We seek the share of Nb replaced by Ta at which Nb (bcc) has a bulk modulus of 193.1 GPa, to within 1.0 GPa, and we use optB88-vdW in CP2K 2026.2 to find it. We can run the calculation only at 0, 50, 75 and 100 %.

The search opens with a run at 0 %. It yields 172.1 GPa. An extreme setting starts the search, and its result falls short of the target. This leaves candidates on one side only. Among them, 75 % comes next and gives 189.8 GPa.

A linear estimate from the last two runs places the target near 89 %. We run at 100 %, the closest available setting, and obtain 195.7 GPa. The settings 75 % and 100 % are neighbours, and the target 193.1 GPa lies between their results, yet neither result falls within the tolerance. The closer of the two is 100 %, with 195.7 GPa. A straight line between the two results reaches the target at about 89 %.

The table below collects the runs just described and keeps the order in which they were carried out.

```
share replaced (%)  bulk modulus (GPa)
0                                172.1
75                               189.8
100                              195.7
```